Searching crystals of space group Cm for a target Debye temperature

This search covers 15 crystals of space group Cm. The goal is a Debye temperature of 500.57 K within 10.00 K, and we calculate candidates one at a time using PET-OMat-S+D3(BJ) in UPET 0.3.1. Below is the volume per atom of each candidate, as found in earlier calculations.

```
candidate        volume per atom (Å³)
Ga3InSbAs3                       25.7
In4B3P7                          18.4
Al2GaIn2N5                       12.5
AlGa2P2N                         16.8
Cd3HgTeSe2S                      29.4
TaNb2P3                          15.6
Ga2AsP                           21.5
AlGaIn4As3P3                     25.1
AlGa2In2AsP4                     22.6
Sb4Te5Se                         30.9
Al5Ga3Sb3As5                     25.1
Mg2ZnAl3Sb3Te3                   30.2
Zn4Be2Cd3Hg3S12                  21.2
ZnHgSe2                          25.9
Y2VInO7                          15.7
```

Among crystals of space group Cm, a larger volume per atom has mostly gone with a lower Debye temperature in earlier results. We use that to guide the choice.

We start with Zn4Be2Cd3Hg3S12, which gives a Debye temperature of 251.20 K. Too low a value calls for a smaller volume per atom. The candidate Al2GaIn2N5, with 12.5 Å³, is calculated next and gives 564.77 K. Following a straight line through the two latest results, we aim for a volume per atom of about 14.3 Å³. That points to TaNb2P3 (15.6 Å³), which gives 505.98 K. With that, the crystal we were after is found, after three runs.